For MgZnO2 (P3m1), which pressure brings the density to 4.341 g/cm³? We accept a result within 0.010 g/cm³. Calculations are done with PBEsol, using VASP. The setting is limited to a fixed set. It can take 0, 2.5, 5 and 10 GPa, and nothing in between.

The search begins at 0 GPa, where the value is 4.261 g/cm³. The value so far is too low. Since pressure raises the density, the next setting is 2.5 GPa. It gives 4.339 g/cm³. This meets the target of 4.341 g/cm³. The search took two runs.